Finding the biaxial strain in its plane at which B2PN (single layer) reaches a chosen ionisation energy

The aim here is to find the biaxial strain in its plane at which the ionisation energy of B2PN (single layer) reaches 5.23 eV, within 0.04 eV. This is done with calculations using PBEsol in VASP. It should be kept in mind that runs are possible only at -3, -1.5, 0, +1.5 and +3 %.

The first run, at 0 %, gives 4.85 eV. So far the value is too low, and one run cannot tell which way to go. The second run, at -3 %, gives 4.41 eV.

The last two results suggest, using a straight line, that the target lies at about +2.6 %. The run at +3 %, the nearest available setting, gives 5.24 eV. This meets the target of 5.23 eV within the tolerance, and the search ends.

To make the steps easier to follow, every run described above is listed in the table below in the order it was made.

```
strain (%)  ionisation energy (eV)
0                             4.85
-3                            4.41
3                             5.24
```